Search over biaxial strain in the (001) plane for a target density in In4AsP3 (Cm)

This section describes a search for the biaxial strain in the (001) plane that brings the density of In4AsP3 (Cm) to 4.965 g/cm³, within a tolerance of 0.004 g/cm³. All runs used PBEsol in VASP. Only the settings 0, +0.5, +1 and +1.5 % are accessible in these calculations.

At 0 %, the first calculation yields 4.994 g/cm³.

At this point the value is too high. It is known that stretching a crystal usually lowers its density. Following this, we chose +1 %, which gives 4.940 g/cm³.

The linear estimate based on the last two runs is about +0.54 %. At +0.5 %, the nearest setting available, the result is 4.967 g/cm³.

With this, the target of 4.965 g/cm³ is met within the tolerance, and the search is finished after three runs.

All of the runs described in this section are summarized below, in the sequence in which they were performed.

```json
[
  {"strain (%)": 0, "density (g/cm³)": 4.994},
  {"strain (%)": 1, "density (g/cm³)": 4.940},
  {"strain (%)": 0.5, "density (g/cm³)": 4.967}
]
```